**Finding the right formation energy among crystals that contain copper**

The goal was to find, among 9 crystals that contain copper, a crystal with a formation energy of -1.985 eV/atom, give or take 0.080 eV/atom. Candidates were calculated one by one with PBE+U in VASP 6.6.1.

Each candidate's mean atomic mass was already available and is listed below.

```
candidate	mean atomic mass (u)
SrMnCuF6 (P-31c)	35.6
Sr2EuCu8Pb3 (Pnnm)	104.1
Gd2Fe15Cu2 (R-3m)	67.3
CrCu8O6 (P6_3cm)	43.8
Gd2AlCu9 (Cmmm)	76.1
GdCu2Sn2 (P4/nmm)	104.4
VNiCuO4 (Cmcm)	33.9
NiCuGe2O6 (C2/c)	36.3
LiV3CuO7 (P2_1/m)	27.9
```

This rule held for crystals that contain copper in earlier results: those with a higher mean atomic mass mostly had a higher formation energy. It shaped the order of the search.

The calculation for CrCu8O6, the first candidate, gave -0.687 eV/atom. Since the value was above the target, LiV3CuO7 was tried next, with a lower mean atomic mass of 27.9 u. The result was -2.175 eV/atom. The last two points, on a straight line, placed the target at a mean atomic mass of about 29.9 u. Among those left, VNiCuO4 with 33.9 u came closest. Its result was -1.668 eV/atom. That was where the search stopped. Both the earlier results and the guiding rule pointed to a mean atomic mass between 27.9 u and 33.9 u, but none of the remaining candidates sat in that window. LiV3CuO7 had come closest, at -2.175 eV/atom.